Which of 9 films with (110) faces has an ionisation energy of 3.4 eV, within 0.1 eV? The ionisation energy is calculated for one candidate at a time. The calculations use revPBE in SIESTA 5.4.2. A separate method was used for the structures. They were relaxed with PBEsol first. The band gap of every candidate is known from earlier calculations. Here they are.

| candidate | crystal structure | film | band gap (eV) |
|---|---|---|---|
| BN(110) | – | 8 Å, B at the surface | 2.477 |
| Lu2Si2O7(110) | C2/m | 5.3 Å | 3.792 |
| Sc4InN5(110) | C2/m | 12.1 Å | 0.974 |
| HfSiO4(110) | I4_1/amd | 11.6 Å | 4.706 |
| InSb(110) | zinc blende | 13.8 Å | 0.705 |
| GaP(110) | zinc blende | 9.6 Å | 1.004 |
| InAs(110) | zinc blende | 4.3 Å | 1.691 |
| ScN(110) | rock salt | 6.3 Å | 0.929 |
| ScInN2(110) | P4/mmm | 9.1 Å | 0.216 |

Earlier results for films with (110) faces show a trend. Those with a larger band gap mostly have a higher ionisation energy. This guides the choice.

1. The search begins with ScN(110). The ionisation energy is 2.9 eV.
2. This lies below the target. A larger band gap should help. InAs(110) is taken next, with a band gap of 1.691 eV. The result is 4.9 eV.
3. The last two results define a straight line. That line meets the target at a band gap near 1.119 eV. So GaP(110) is next, at 1.004 eV. It yields 5.2 eV.
4. The result for GaP(110) moved away from the target. This goes against the rule of thumb. So the band gap is not all that counts. The search goes on. Since the value is too high, we pick a candidate with a smaller band gap. That is Sc4InN5(110), at 0.974 eV, which yields 3.4 eV.

This is the crystal we were looking for.